**Adjusting pressure to reach a chosen minimum direct gap in AlBN2 (Pmm2)**

Calculations with rev-vdW-DF2 in CP2K were used to find the pressure that brought the minimum direct gap of AlBN2 (Pmm2) to 2.598 eV, within 0.007 eV. Structures used here came from an earlier relaxation with r2SCAN+D3(BJ). Only the settings 0, 1.5, 3 and 4.5 GPa were available for runs.

First run at 0 GPa: 2.576 eV. The first run had used a setting at one end of the range, and its result was too low. Only settings on one side were left, so 3 GPa came next. It gave 2.647 eV.

A linear estimate placed the target at about 0.9 GPa. The run was made at 1.5 GPa instead, as the nearest possible setting, and gave 2.613 eV. Neither 0 GPa nor 1.5 GPa gave a result within the tolerance, although the target of 2.598 eV fell between them and no setting lay between the two. The nearest result was 2.613 eV, from 1.5 GPa. Interpolating linearly between them gave an estimate of about 0.9 GPa.